Which of the crystals of space group Cmm2 has the wanted band gap?

This search goes through 10 crystals of space group Cmm2, calculating one band gap at a time with HSE06@PBE in GPAW, until one comes within 0.100 eV of 1.917 eV. For the structure relaxation, PBEsol was used, which is not the method behind the values shown here. The following table shows the known mean atomic mass of each candidate.

| candidate | mean atomic mass (u) |
|---|---|
| Ca3CdI2N2 | 64.31 |
| Ga2AsP | 61.34 |
| Ca2MgHgI2N2 | 73.36 |
| ZrSiSn2O8 | 40.39 |
| Zn3CdSe2S2 | 66.33 |
| HfSiSn2O8 | 47.67 |
| HfSiGeSnO8 | 43.83 |
| Si2GeSnO8 | 31.29 |
| HfSi2GeO8 | 36.27 |
| HfGe2SnO8 | 47.54 |

Among crystals of space group Cmm2, earlier results suggest that the band gap is mostly smaller when the mean atomic mass is higher. The search makes use of this trend.

For HfGe2SnO8, the first candidate, the calculated band gap is 3.599 eV. Since the result is above the target, we look for a higher mean atomic mass. Zn3CdSe2S2, at 66.33 u, gives 2.338 eV. The linear estimate from the last two results is a mean atomic mass of about 72.60 u. The closest remaining candidate is Ca2MgHgI2N2, with 73.36 u, and it yields 1.911 eV. Since this is close enough to 1.917 eV, we have found the crystal and stop here after three runs.